**Screening crystals that contain magnesium by mean nearest-neighbour distance**

Which of 12 crystals that contain magnesium comes to a mean nearest-neighbour distance of 2.75 Å, within 0.03 Å, is found by calculating the candidates one after another with r2SCAN in GPAW. The mean atomic mass needs no new calculation, since it is known for every candidate. Here it is.

| candidate | structure | mean atomic mass (u) |
|---|---|---|
| CaMg2N2 | P-3m1 | 23.3 |
| MgPd | R-3m | 65.4 |
| MgCuSeS | P3m1 | 49.7 |
| LaYMgOs | F-43m | 110.6 |
| MgCdSeS | P3m1 | 61.9 |
| Mg3ZnTe2Se2 | Cmmm | 68.9 |
| MgNi4S6 | R-3 | 41.0 |
| MgTe2 | R-3m | 93.2 |
| MgAl2Se4 | spinel | 56.3 |
| MgCd3O4 | Pm | 53.2 |
| MgAl | Fd-3m | 25.6 |
| Mg4ZnO5 | I4/m | 24.3 |

Earlier results for crystals that contain magnesium show that those with a higher mean atomic mass mostly have a larger mean nearest-neighbour distance as well. This trend guides the choice among the candidates.

We start with MgTe2. Its mean nearest-neighbour distance is 2.83 Å.

The result is above the target. Turning to a crystal with a lower mean atomic mass, we pick Mg3ZnTe2Se2 (68.9 u) and get 2.76 Å.

With 2.76 Å, Mg3ZnTe2Se2 meets the target of 2.75 Å. The search took two runs.